At which share of Al replaced by Ga does the density of Al2O3 (R3m) come to 4.38 g/cm³, within 0.10 g/cm³? This is found out here by a series of calculations with MACE-MPA-0+D3(BJ), carried out in MACE. It should be kept in mind that runs are possible at 0, 25, 50, 75 and 100 % and at no other settings.

The search is started at 75 %, where 5.44 g/cm³ is obtained. So far the value is too high. One run is not enough to show which way to go, so the calculation is repeated at 25 %, giving 4.37 g/cm³. The result is close enough to the target, 4.38 g/cm³, and no further runs are needed. In total, two runs were made. For exactly 4.38 g/cm³, a setting of about 25.5 % would be needed, if the runs are interpolated.